For AlAs (wurtzite), we search for the biaxial strain in the (10-10) plane that gives a volume per atom of 23.969 Å³, within 0.060 Å³. Each run uses PET-OMat-S in UPET. We pick the answer from 0, +1.2, +2.4 and +3.6 %, because those are the only settings we can run.

We begin with +2.4 %, which gives 24.358 Å³. So far the result is too high. We know that stretching a crystal usually gives it more volume, so the next run uses +1.2 % and gives 23.952 Å³. With this result inside the tolerance, the search is complete. Between the runs, an interpolation puts exactly 23.969 Å³ at about +1.25 %.